The target is a formation energy of 0.1578 eV/atom, within 0.0300 eV/atom, among 10 crystals of space group P2. Calculations with PET-MAD-S 1.6 in UPET were done for one candidate at a time.

The table below gives the mean atomic mass of every candidate, which was known beforehand.

| candidate | mean atomic mass (u) |
|---|---|
| ZrWGe4 | 94.3 |
| ZrTaSi2Ge2 | 78.9 |
| ZrTiTa4Si12 | 66.7 |
| TaSi2Ge2PbC2 | 76.7 |
| GaSn2 | 102.4 |
| Zr2Hf2CN2 | 82.8 |
| GeSn | 95.7 |
| ZrTiV4Si12 | 37.8 |
| ZrTiNb4Si12 | 47.1 |
| Sn2Pb | 148.2 |

Previous results indicate that, for crystals of space group P2, those with a higher mean atomic mass tend to have a higher formation energy as well. I used this to select the candidates.

1. For the first candidate, ZrWGe4, the formation energy is -0.1772 eV/atom.
2. The value is below the target, so the next candidate has a higher mean atomic mass. This is GaSn2 (102.4 u), which gives 0.1515 eV/atom.

This is close enough to 0.1578 eV/atom to meet the tolerance, so this crystal is the one that was wanted.